## Searching crystals that contain antimony for a crystal with a wanted mean nearest-neighbour distance

Among 9 crystals that contain antimony, we look for a mean nearest-neighbour distance of 3.186 Å, allowing 0.030 Å. Candidates are calculated one after another with PBE in SIESTA 5.4.2.

We list the known mean atomic mass for each candidate here.

| candidate | structure | mean atomic mass (u) |
|---|---|---|
| Na6BiSbO8 | P2 | 37 |
| Ga3InSb2As2 | Amm2 | 90 |
| MgZrSb2 | R-3m | 90 |
| Na3VSb2Cl2 | Fmm2 | 54 |
| Al4SbAs2P | Cm | 51 |
| La2Y2Bi3Sb | Pmm2 | 151 |
| Li2TaSbO6 | R-3 | 41 |
| K2NbSbO6 | Fm-3m | 39 |
| In4SbAs2P | Pmm2 | 95 |

Since earlier results for crystals that contain antimony mostly pair a higher mean atomic mass with a larger mean nearest-neighbour distance, we choose candidates accordingly.

The first candidate is Na3VSb2Cl2, with a mean nearest-neighbour distance of 2.616 Å. The value is too low, and In4SbAs2P, having a higher mean atomic mass of 95 u, is therefore examined. It gives 2.668 Å. The result is below the target. Next is La2Y2Bi3Sb, with a higher mean atomic mass of 151 u, giving 3.181 Å. This crystal fits the search, and no further candidates need to be checked.